Which of 16 crystals that contain potassium has a band gap of 1.1 eV, within 0.2 eV? We calculate the band gap with WC in FLEUR MaX-R8.1, one candidate at a time. A relaxation with PBE precedes these calculations and fixes the crystal structures. Before any calculation, we have the mean atomic mass of every candidate, as follows.

| candidate | mean atomic mass (u) |
|---|---|
| CsKFe4As4 (Cmmm) | 69.51 |
| K2CuSb (Cmcm) | 65.88 |
| CsK3Cl4 (Pm-3m) | 49.00 |
| K2NaCl3 (I4/mmm) | 34.59 |
| K6CdCl8 (Fm-3m) | 42.04 |
| KNbO3 (R3m) | 36.00 |
| RbKH2 (P4/mmm) | 31.65 |
| KNaTaNbO6 (Pmmm) | 43.19 |
| K2LiSb (Cmcm) | 51.72 |
| KNaPbPN (Pmm2) | 62.85 |
| KCuCl3 (cubic perovskite) | 41.80 |
| K4AsI (I4/mmm) | 59.70 |
| KLaSn2O6 (P4/mmm) | 51.14 |
| K4SnS4 (P-43m) | 44.82 |
| K4Pb2P2BrCl (Immm) | 74.81 |
| Rb2KGaF6 (Fm-3m) | 39.37 |

The choice of the next candidate follows a trend seen in earlier results for crystals that contain potassium: a higher mean atomic mass mostly comes with a smaller band gap. The search starts with KNaPbPN. Its band gap is 0.0 eV. We are below the target and move to K2LiSb, whose mean atomic mass of 51.72 u is lower. This gives 0.8 eV. From a linear estimate through the last two points, the target requires a mean atomic mass near 47.55 u. The nearest remaining candidate is CsK3Cl4, at 49.00 u, which gives 4.6 eV. A linear estimate from the last two results places the target near a mean atomic mass of 51.51 u. We take KLaSn2O6, the closest of those left at 51.14 u, and obtain 1.1 eV. This is the crystal the search looks for, and the search ends after four runs.